The target is a band gap of 4.6 eV, within 0.2 eV, among 14 crystals of space group C2/m that contain oxygen. The band gap is obtained for one candidate at a time from RPBE calculations in GPAW 26.7.0. The calculations were performed on structures relaxed beforehand with PBEsol.

The mean atomic mass of each candidate is already known and is listed below.

| candidate | mean atomic mass (u) |
|---|---|
| Y2Si2O7 | 31 |
| Sc2Ti2O7 | 27 |
| Ga4GeO8 | 37 |
| AlGaO3 | 29 |
| LiTaO3 | 47 |
| Ga4SiO8 | 33 |
| Sr2HfRuO6 | 55 |
| HfGa4O8 | 45 |
| Ga4SnO8 | 40 |
| In2Si2O7 | 36 |
| Sc2Si2O7 | 23 |
| LiNbO3 | 30 |
| HfRuPb2O6 | 79 |
| Cr3SnO8 | 34 |

Within crystals of space group C2/m that contain oxygen, earlier results show a smaller band gap mostly accompanying a higher mean atomic mass, which guides the selection. For HfRuPb2O6, the first candidate, the calculated band gap is 0.0 eV. The result lies below the target. Moving to a lower mean atomic mass, the next candidate is Ga4SnO8, at 40 u, and it gives 2.3 eV. With the value too low, Sc2Ti2O7 is chosen next for its lower mean atomic mass of 27 u. Its result is 3.8 eV. As the value falls short of the target, the next candidate is chosen with a lower mean atomic mass. This is Sc2Si2O7 (23 u), which yields 4.5 eV. The result matches the target of 4.6 eV, so this is the crystal that was looked for.